**Adjustment of the Sommerfeld coefficient of TiCo3 (Cu3Au type) through the biaxial strain in the (110) plane**

The biaxial strain in the (110) plane at which the Sommerfeld coefficient of TiCo3 (Cu3Au type) reaches 5.305 mJ/(K²·mol of atoms), within 0.070 mJ/(K²·mol of atoms), is determined from calculations with PBEsol+DMFT in w2dynamics. The structures used here were obtained from a previous relaxation with PBEsol. DMFT describes the paramagnet at 600 K. The settings accessible to the calculations are restricted to -3, -1.5, 0, +1.5 and +3 %.

The first calculation, at +3 %, gives 6.365 mJ/(K²·mol of atoms). Since the value at the extreme setting used first was too high, the search was continued on the only remaining side, with +1.5 %. A value of 6.042 mJ/(K²·mol of atoms) was obtained. The straight line through the two latest values crosses the target at roughly -1.9 %. Accordingly, -1.5 % is chosen as the nearest available setting, and 5.274 mJ/(K²·mol of atoms) is obtained. This result meets the target within the tolerance. The search was accordingly concluded, three runs having been made in all.

The runs are summarized below in chronological order.

| strain (%) | Sommerfeld coefficient γ (mJ/(K²·mol of atoms)) |
|---|---|
| 3 | 6.365 |
| 1.5 | 6.042 |
| -1.5 | 5.274 |